Adjustment of biaxial strain in the (0001) plane to reach the required mean nearest-neighbour distance of HfTaVC3 (P3m1)

The task was to find the biaxial strain in the (0001) plane at which the mean nearest-neighbour distance of HfTaVC3 (P3m1) reached 2.176 Å, within 0.001 Å. This was determined with PET-OMAD-S calculations in UPET 0.3.1. The available runs covered 0, +0.5, +1 and +1.5 %, and nothing in between or beyond.

Run one was done at +1.5 % and gave 2.186 Å. Because stretching a crystal usually moves its atoms apart, and because the value so far was too high, the search continued with +0.5 %. This run gave 2.176 Å. This was within the tolerance, and the search ended after two runs.